The question is at which strain along [010] under uniaxial stress the uniaxial stress of PbZrO3 (Amm2) reaches 3.2 GPa, within 0.3 GPa. Calculations with PET-OMat-S in UPET 0.3.1 answer it. Calculations are available only at -2, -1, +1 and +2 %.

At +1 %, the first run yields 1.7 GPa. Since more stretching needs more tensile stress and the present value is too low, +2 % is the natural next setting. It yields 3.3 GPa. The search thus ends after two runs, the target of 3.2 GPa being met within the tolerance.